The task is to find the share of W replaced by Mo that gives HfWN2 (P-6m2) a lattice parameter a of 2.976 Å. The result may differ from the target by 0.002 Å. Each run uses PBEsol in Quantum ESPRESSO 7.5. The only settings that can be computed are 0, 33.3, 66.7 and 100 %.

A first calculation at 0 % yields 2.938 Å. The first run was made at a setting at one end of the range, and its value was too low, so only settings on one side remain. The next run therefore uses 66.7 %, which gives 2.966 Å. The last two runs define a straight line. That line meets the target at about 91 %. The next run is at the nearest available setting, 100 %, and gives 2.977 Å. The result falls inside the tolerance. The search is complete.